My question here is simple: what pressure brings the lattice parameter a of Hf2WMo3N6 (P3m1) to 2.9056 Å, give or take 0.0010 Å? To find out, I ran r2SCAN calculations in VASP 6.6.1. Only the following settings could be computed: 0, 1.5, 3, 4.5 and 6 GPa.

At 4.5 GPa, the result is 2.9098 Å.
So far the value was too high. It is well established that pressure usually shortens the lattice parameters, so the next setting to try was 6 GPa, and it gave 2.9049 Å.
That is close enough to the target of 2.9056 Å, so the search ends after two runs.
Interpolated between the runs, the point of exactly 2.9056 Å comes at about 5.79 GPa.